Among 15 crystals of space group P-3m1, one with a mean nearest-neighbour distance of 2.655 Å is sought, within 0.030 Å. The mean nearest-neighbour distance comes from LDA runs in VASP, one candidate after the other. Known mean atomic mass of the candidates:

```
candidate,mean atomic mass (u)
Li2ZrN2,26.6
B2AsN,27.6
Zn2Al3,42.3
BaSr2Sn3O9,54.2
ZnPtSb2,126.0
Hf2NbCN2,81.7
ZrTiSe4,75.8
TiNbAlC,44.9
ReMo2O9,43.5
Y2InN3,55.8
Y2SO2,48.4
InBi2N3,95.8
CuPd5Sn6,109.0
Ge2P2Te,67.0
YSc2N3,36.8
```

Earlier results for crystals of space group P-3m1 suggest that a higher mean atomic mass usually comes with a larger mean nearest-neighbour distance. The search uses this.

The first candidate is ZrTiSe4, with a mean nearest-neighbour distance of 2.592 Å.

Too low. Next comes Hf2NbCN2, with a higher mean atomic mass of 81.7 u. Result: 2.228 Å.

Hf2NbCN2 breaks the rule of thumb by moving away from the target. The mean atomic mass is not the only factor. The search continues from here. Since the value is too low, ZnPtSb2 is tried next for its higher mean atomic mass of 126.0 u. It gives 2.654 Å.

That matches 2.655 Å within the tolerance. The search stops after three runs.